This entry looks for the pressure at which Ni3PdSi2Ge2 (Pm) has a lattice parameter b of 3.202 Å, within 0.006 Å. The runs use PBE in SIESTA 5.4.2. No setting other than 0, 2.5, 5, 7.5 and 10 GPa is open for a run.

The search starts at 0 GPa. The result there is 3.316 Å.

A value that is too high calls for a change of setting. It is known that pressure usually shortens the lattice parameters. This points to 2.5 GPa. With 2.5 GPa, the value is 3.279 Å.

A linear estimate from the last two runs puts the target near 7.7 GPa. The run is made at 7.5 GPa, the closest available setting. The result is 3.221 Å.

A straight line through the last two runs reaches the target at about 9.1 GPa. The nearest available setting is 10 GPa. It gives 3.205 Å.

This lies close enough to the target of 3.202 Å. The search stops after four runs.

The table below lists every run in chronological order.

```
pressure (GPa)  b (Å)
0               3.316
2.5             3.279
7.5             3.221
10              3.205
```